# Tuning the band gap of CaH12Br2O6 (P321) by strain along [0001] under uniaxial stress

The question addressed here is at which strain along [0001] under uniaxial stress the band gap of CaH12Br2O6 (P321) equals 4.165 eV to within 0.004 eV. Calculations with PBEsol in VASP are used to answer it. The available runs are restricted to the settings -1, -0.5, 0, +0.5 and +1 %.

Starting at 0 %, the calculation returns 4.152 eV. As the value is too low and its dependence on the setting is not yet known, the next run is placed at -0.5 %. It gives 4.127 eV.

The direction of the last step was wrong. A run at +0.5 %, on the other side, gives 4.173 eV. The results for 0 % and +0.5 % enclose the target of 4.165 eV, but both miss it by more than the tolerance, and no other setting lies between them. The best available result is 4.173 eV, for +0.5 %. A linear estimate puts the target at about +0.31 %.

The following table summarises every run in the order in which it was carried out.

```
strain (%)  band gap (eV)
0                   4.152
-0.5                4.127
0.5                 4.173
```